A target band gap among crystals of space group I-4

Out of 14 crystals of space group I-4, one with a band gap of 2.3 eV is sought, within 0.1 eV. Each candidate is calculated in turn with LAK in VASP. The structures come from an earlier relaxation with r2SCAN.

For each candidate, the mean atomic mass is already available:

| candidate | mean atomic mass (u) |
|---|---|
| HfGe5N8 | 47 |
| Al4GaP5 | 33 |
| Al4GaSb5 | 79 |
| Cd4HgTe5 | 129 |
| Al4GaN5 | 25 |
| ZnCu2GeTe4 | 97 |
| Al2HgTe4 | 109 |
| InAg2BSe4 | 82 |
| ScBiO4 | 53 |
| AlAg2BS4 | 48 |
| Zr2NbVO8 | 38 |
| AlGaCdTe4 | 103 |
| Al4GaAs5 | 55 |
| Pb9C | 188 |

The search relies on a trend seen in earlier results for crystals of space group I-4. Those with a higher mean atomic mass mostly have a smaller band gap. First comes Pb9C, with a band gap of 0.0 eV. The value lies below the target, so the next candidate needs a lower mean atomic mass. ZnCu2GeTe4, with 97 u, gives 0.2 eV. Since the value is too low, Al4GaP5 is chosen next for its lower mean atomic mass, 33 u. It gives 2.4 eV. This is the crystal the search was aiming for.